For ZnCd3Se4 (Pm), the pressure that gives a lattice parameter b of 4.21 Å within 0.01 Å is determined with Stillinger-Weber, using LAMMPS 22 Jul 2025. Runs are possible only at the following settings: 0, 2, 4 and 8 GPa.

At 2 GPa, a value of 4.17 Å is obtained in the first run. Because pressure usually shortens the lattice parameters, and the value so far is too low, the search was moved to 0 GPa. A value of 4.21 Å was found. This is within the tolerance, and the search ends after two runs.